Calculations with UPET at the PET-MAD-S 1.6 level were used to find the strain along [001] under uniaxial stress for which the uniaxial stress of PdPtSi (half-Heusler) lies within 0.40 GPa of -6.16 GPa. I could run the calculations only at the following settings: -3, -1.5, +1.5 and +3 %.

A first run at -1.5 % resulted in -2.53 GPa. The last result was too high, and because more stretching needs more tensile stress, the following run used -3 %. It returned -6.09 GPa. The result meets the target of -6.16 GPa within the tolerance, which ended the search after two runs.